Using VASP 6.6.1 with PBEsol, we determined which strain along [010] under uniaxial stress brings the electronic permittivity of BaTiO3 (Amm2) to 6.18, allowing a deviation of 0.02. Runs are available at -1.5, 0, +1.5 and +3 % and at no other settings.

At +3 %, the calculated value is 5.74. Since the first run was made at an extreme setting and the value obtained was too low, the remaining settings all lie on one side. Of these, 0 % is the next, and it gives 6.03.

From the last two runs, a linear estimate puts the target at approximately −1.6 %. At −1.5 %, the closest available setting, the value is 6.17. This lies within the tolerance, and the search ends here.